The task is to find the biaxial strain in the (0001) plane at which VSeS (P-6m2) has a density of states near the Fermi level of 0.62 states/eV per atom, within 0.01 states/eV per atom. Calculations with PBE+D3(BJ) in VASP 6.6.1 provide the answer. Only the settings -2, -1, 0, +1 and +2 % are available for runs.

The first run, at +2 %, gives 0.46 states/eV per atom.

Since the first run sits at an end of the available range and falls short of the target, the search continues on the one side that is left. The next run uses 0 % and gives 0.52 states/eV per atom.

The result approaches the target without reaching it, so -1 % comes next and gives 0.57 states/eV per atom.

A straight line through the two latest points meets the target at roughly -2.0 %. At -2 %, the nearest setting, the result is 0.62 states/eV per atom.

The value is within the tolerance, and the search ends after four runs.